**Which pressure gives Sn2Pb3Te3Se2 (I4mm) the wanted lattice parameter a**

This entry records a search over pressure for Sn2Pb3Te3Se2 (I4mm). The target is a lattice parameter a of 4.386 Å, within 0.009 Å, and each run is a PBE calculation in CP2K. The available runs cover 0, 2, 4 and 6 GPa and nothing in between.

Starting at 0 GPa, I obtain 4.522 Å. At this point the value was too high, and it is known that pressure usually shortens the lattice parameters. Following that, I tried 2 GPa, which gave 4.459 Å. A linear estimate gives about 4.3 GPa. The nearest available setting is 4 GPa, and there the value is 4.406 Å. I go further in the same direction, to 6 GPa, and obtain 4.360 Å. Neither 4 GPa nor 6 GPa gives a result within the tolerance, although these neighbouring settings bracket the target of 4.386 Å. 4 GPa is the closer of the two, with 4.406 Å. If the value changes linearly between them, the target lies at about 4.9 GPa.